Question: which of 16 indium-doped crystals has a substitution energy of 1.83 eV, within 0.20 eV? The substitution energy is calculated with MACE-MPA-0 in MACE, one candidate at a time. Each candidate's distance to the site's neighbours, as found in earlier calculations, is given in the table.

```
candidate  crystal structure                                                             defect  mean distance to neighbours (Å)
NaTi2BiO6                 R3                                         In-doped, cell of 40 atoms                            2.113
Mg3ZnS4                P-6m2                                         In-doped, cell of 32 atoms                            2.626
Si2Ge                     Cm                                         In-doped, cell of 24 atoms                            2.562
ZrGeO4                I4_1/a                                         In-doped, cell of 24 atoms                            2.058
BaZnSbF               P4/nmm                                         In-doped, cell of 32 atoms                            2.899
ZnGa2Se4                 I-4  In-doped, +3% biaxial strain in the (001) plane, cell of 35 atoms                            2.660
Al2GaN3                   Pm                                         In-doped, cell of 24 atoms                            2.109
ZnS                   P6_3mc                                         In-doped, cell of 32 atoms                            2.491
AlAgHg2S4              I-42m                                         In-doped, cell of 32 atoms                            2.534
ZnAl2O4               spinel                                         In-doped, cell of 28 atoms                            2.045
KMgScN2                P-4m2                                         In-doped, cell of 40 atoms                            2.220
Zn2GeSnO6                 R3                                         In-doped, cell of 40 atoms                            2.101
LaTaSi2O8              I-4m2                                         In-doped, cell of 36 atoms                            2.117
Al2AsP                   R3m                                         In-doped, cell of 28 atoms                            2.580
Pd5SnP                P4/mmm                                         In-doped, cell of 28 atoms                            2.883
BaSn3S4                   Pm                                         In-doped, cell of 32 atoms                            2.670
```

Earlier results for indium-doped crystals show that those with a larger distance to the site's neighbours mostly have a lower substitution energy. This guides the choice. The search starts with In-doped ZnS, which gives 0.78 eV. The value falls short of the target, so the choice moves to a smaller distance to the site's neighbours. In-doped LaTaSi2O8 (2.117 Å) gives 4.11 eV. The result is above the target. A larger distance to the site's neighbours is needed, so In-doped KMgScN2 (2.220 Å) comes next and gives 1.73 eV. With this result the target 1.83 eV is met, and this crystal is the answer.